At what share of Al replaced by Zn does the density of states near the Fermi level of NbAl6W (P4/mmm) come to 0.342 states/eV per atom, within 0.005 states/eV per atom? This is settled by calculations with the unnamed code using PBEsol. Only the settings 0, 2.08, 4.17 and 8.33 % are accessible to the calculations, which restricts the comparison to these points.

The opening run is made at 8.33 % and returns 0.329 states/eV per atom. A value that is too low at the very end of the range leaves only the settings on one side to be tried, and the search accordingly moved to 2.08 %, where the result was 0.399 states/eV per atom. The values at 2.08 % and 8.33 % fall on either side of the target, which leads to a calculation at 4.17 % between them, with the result 0.352 states/eV per atom. The search ended without a suitable setting. The target of 0.342 states/eV per atom lies between the results for 4.17 % and 8.33 %, which are neighbours among the available settings, but neither falls within the tolerance. The closer of the two is 4.17 %, with 0.352 states/eV per atom, and a straight line between the two results reaches the target at about 6.0 %.